This workflow looks for the strain along [11-20] under uniaxial stress that brings the density of CoRh (R-3m) to 10.38 g/cm³, with a tolerance of 0.01 g/cm³. The calculations use PBE in GPAW. No run can be made at settings other than -1, 0, +1 and +2 %.

At -1 %, the first calculation gives 10.47 g/cm³. The next setting follows from the fact that stretching a crystal usually lowers its density. Since the value so far is too high, the run is made at 0 %, and the result is 10.42 g/cm³. From the last two runs, a linear estimate puts the target at about +0.8 %. The run is made at +1 %, the nearest available setting, and gives 10.38 g/cm³. The search is complete after three runs, because this value is within the tolerance.